At which pressure does the lattice parameter a of InAlSb2 (P-4m2) come to 4.311 Å, to within 0.009 Å? Calculations with PBEsol in VASP are used to find out. Only the settings 0, 2, 4 and 8 GPa can be run.

The first run, at 0 GPa, gives 4.484 Å.

The last value is too high. Because pressure usually shortens the lattice parameters, the search moves to 2 GPa. The result there is 4.430 Å.

The linear estimate is 6.4 GPa. The next run is therefore at 8 GPa, and it gives 4.308 Å.

This meets the target of 4.311 Å within the tolerance, and the search stops here.